At which biaxial strain in the (10-10) plane does the strain normal to the plane of SiC (P3m1) come to -0.891 %, within 0.080 %? Calculations with EDIP in LAMMPS answer this. Runs are available only at the following settings: -1.5, -0.75, +0.75 and +1.5 %.

A first run at +0.75 % yields -0.419 %.

At this point the value is too high. We know that a crystal that is stretched in a plane usually gets thinner across it. Following that, the next choice is +1.5 %, and the result is -0.852 %. This is close enough to -0.891 %, so no further runs are needed.